Target: a density of 3.46 g/cm³ ± 0.01 g/cm³ for CaO (rock salt), by adjusting the biaxial strain in the (110) plane. Calculations: PBEsol, VASP 6.6.1. Runs are only possible at the settings -3.6, -2.4, -1.2 and 0 %.

A first run at 0 % yields 3.42 g/cm³. Stretching a crystal usually lowers its density. With the value so far too low, the search continues at -1.2 %, which yields 3.48 g/cm³. No setting reaches the target. -1.2 % and 0 % are neighbouring settings whose results bracket 3.46 g/cm³, but neither lies within the tolerance. The closer one is -1.2 %, with 3.48 g/cm³. A straight line between the two results reaches the target at about -0.8 %.